Finding the biaxial strain in the (001) plane that gives ZrMo5N6 (C2/m) a set mean nearest-neighbour distance

Using PBEsol in VASP 6.6.1, we searched for the biaxial strain in the (001) plane giving a mean nearest-neighbour distance of 2.154 Å for ZrMo5N6 (C2/m), to within 0.001 Å. Only the settings -0.8, 0, +0.8 and +1.6 % were accessible to the calculations.

We started at 0 %, which gave 2.149 Å.
The value was too low. Since stretching a crystal usually moves its atoms apart, the next run used +0.8 %, which gave 2.154 Å.
It was within the tolerance, so the search stopped there.